The task: among 15 crystals of space group Cmmm, find one with a mean nearest-neighbour distance of 2.361 Å, within 0.040 Å. Each candidate takes an LDA calculation in VASP, run one after another. The mean atomic mass of every candidate is already known:

| candidate | mean atomic mass (u) |
|---|---|
| SiPbO4 | 50 |
| ZrSiO4 | 31 |
| Mg6ZnCdSe8 | 60 |
| Ag2AuSn3 | 128 |
| TiPbO4 | 53 |
| YNiPt4 | 155 |
| VMnO4 | 28 |
| CoCu | 61 |
| ZrGeO4 | 38 |
| ZrSnO4 | 46 |
| Sc7GaN8 | 31 |
| Hf2NbWO8 | 63 |
| HfSi | 103 |
| TaNb | 137 |
| Mg6ZnCdO8 | 28 |

Earlier results show a rule for crystals of space group Cmmm: if the mean atomic mass is higher, the mean nearest-neighbour distance is mostly larger too. The choice follows this rule.

We start with YNiPt4. Its mean nearest-neighbour distance comes out as 2.603 Å.

Too high. We pick a crystal with a lower mean atomic mass, Ag2AuSn3 (128 u), and get 3.002 Å.

The result for Ag2AuSn3 moved away from the target, against the rule of thumb, so mean atomic mass is not all that counts. We continue the search. To come down, we choose CoCu, whose mean atomic mass is lower, at 61 u. Its result is 2.375 Å.

This crystal meets the target within the tolerance, and the search ends after three runs.